To find which of 13 crystals of space group R-3m came to a maximum zone-centre phonon frequency without LO shift of 454.59 cm⁻¹, within 20.00 cm⁻¹, candidates were calculated singly in GPAW with PBE. The mean nearest-neighbour distance of each candidate, known from earlier calculations, was as follows.

```
candidate	mean nearest-neighbour distance (Å)
SrMgSe2	2.896
GeSnTe2	3.062
InAlN2	2.158
GeSnS2	2.785
GeSnSe2	2.894
RbLuO2	2.445
Sn2SeS	2.953
CdPbSe2	2.937
NaInF4	2.203
SrMgI4	3.030
CaZrBi2	3.073
AlCuTe2	2.824
CuRhO2	1.915
```

For crystals of space group R-3m, earlier results indicated that the maximum zone-centre phonon frequency without LO shift was mostly lower where the mean nearest-neighbour distance was larger. This rule guided the search.

The search began with CuRhO2, which gave 654.09 cm⁻¹. Since the value exceeded the target, the next candidate was RbLuO2, with a larger mean nearest-neighbour distance of 2.445 Å. Its result was 471.17 cm⁻¹. The crystal therefore met the requirement, and the search stopped here.